We search 12 crystals that contain niobium for a bulk modulus of 137 GPa, allowing 7 GPa. One candidate at a time is calculated with PET-OMat-S in UPET 0.3.1. Table: volume per atom for each candidate, taken from earlier calculations.

| candidate | volume per atom (Å³) |
|---|---|
| Li4YNbN4 (P2/m) | 10.5 |
| Ti2TaNbAl12 (Pmmm) | 15.9 |
| TaNbAs2 (Cm) | 17.8 |
| TiNb4N5 (C2/m) | 10.8 |
| TaNb4C5 (R-3m) | 11.4 |
| HfNbC2 (P4/mmm) | 11.9 |
| HfNb2CN2 (Immm) | 11.5 |
| Ta2NbWMo2C3N3 (Cm) | 10.6 |
| TaNbVC3 (P3m1) | 10.6 |
| NbSi2 (P6/mmm) | 14.9 |
| Hf2TaNbCN3 (P4mm) | 11.5 |
| Li2NbZnO4 (P-6m2) | 11.5 |

Among crystals that contain niobium, a larger volume per atom mostly goes with a lower bulk modulus, as earlier results show. The search uses this to pick candidates.

1. First comes HfNb2CN2, whose bulk modulus is 264 GPa.
2. Too high, so we move to a larger volume per atom. For NbSi2, with 14.9 Å³, the result is 141 GPa.

This crystal is the one sought, and the search ends.